At which biaxial strain in the (001) plane does the minimum direct gap of GeSnSeS3 (Ima2) come to 0.553 eV, within 0.010 eV? Runs with r2SCAN in VASP were made to find out. Only the settings -1.5, 0, +1.5 and +3 % were available for the runs.

A first run at 0 % gave 0.503 eV.

The value was too low. With only one run, the direction was unknown, so a second run followed at +1.5 %, giving 0.425 eV.

A linear estimate from the last two runs put the target at about -1.0 %. The run was made at -1.5 %, the nearest available, and gave 0.552 eV.

With this the target was reached within the tolerance. The search took three runs in total.